Among 16 crystals with the cubic perovskite structure, which one reaches a minimum direct gap of 3.72 eV, within 0.10 eV? Calculations with PW91 in FLEUR MaX-R8.1 go through them one at a time. Before these calculations, the crystal structures were relaxed with PBEsol.

Already known for all candidates is the mean atomic mass, listed below.

| candidate | mean atomic mass (u) |
|---|---|
| PbTiO3 | 60.6 |
| BaSnO3 | 60.8 |
| KNbO3 | 36.0 |
| ScBiO3 | 60.4 |
| HfPbO3 | 86.7 |
| CsPbBr3 | 116.0 |
| LiNbO3 | 29.6 |
| BaTiO3 | 46.6 |
| PbZrO3 | 69.3 |
| LaAlO3 | 42.8 |
| AlBiO3 | 56.8 |
| YAlO3 | 32.8 |
| LaGaO3 | 51.3 |
| KMgF3 | 24.1 |
| CsCdCl3 | 70.3 |
| AgNbO3 | 49.8 |

In earlier results for crystals with the cubic perovskite structure, a smaller minimum direct gap mostly came with a higher mean atomic mass, so the mean atomic mass serves as a guide. Candidate one is AgNbO3, and it gives 1.65 eV. Since the value falls short, we turn to KMgF3, with a lower mean atomic mass of 24.1 u. The result is 7.68 eV. The last two results, taken on a straight line, suggest a mean atomic mass of roughly 41.0 u. Nearest to that among the rest is LaAlO3 (42.8 u), giving 3.67 eV. This is the crystal we were looking for, found after three runs.